### Shear strain between [100] and [010] as a control on the mean nearest-neighbour distance of NiPtSi2 (Pm)

This search targets a mean nearest-neighbour distance of 2.3533 Å, within 0.0007 Å, for NiPtSi2 (Pm). The variable is the shear strain between [100] and [010], and PBEsol calculations in VASP supply each value. Runs are available at 0, +1.5, +3 and +4.5 % and at no other settings.

At 0 %, the first calculation yields 2.3614 Å. With the first run at the edge of the range and its value too high, every remaining candidate lies on one side. The search turns to +3 % and obtains 2.3532 Å.

This is within the tolerance of the target value, so the search ends. From an interpolation between the runs, exactly 2.3533 Å falls at about +2.96 %.